It was to be found at which strain along [001] under uniaxial stress the transverse strain of GaBi (zinc blende) comes to 0.44 %, within 0.06 %. For this, calculations were run with PBEsol+D3(BJ) in GPAW. The answer has to be looked for among -1.6, -0.8, +0.8 and +1.6 %, since runs are possible at these settings only.

The search was started at +0.8 %, where -0.29 % was obtained. It is known that a crystal that is stretched in one direction usually shrinks across it. With the current value too low, the search was therefore moved to -0.8 %, where 0.30 % was found. The step brought the value closer, but not close enough, so -1.6 % was tried next, further in the same direction. It gave 0.60 %. Neither -1.6 % nor -0.8 % gives a result within the tolerance, although the target of 0.44 % lies between their results and no available setting lies between them. The closest value, 0.30 %, was obtained with -0.8 %. The target would be reached at about -1.17 % on a straight line between the two.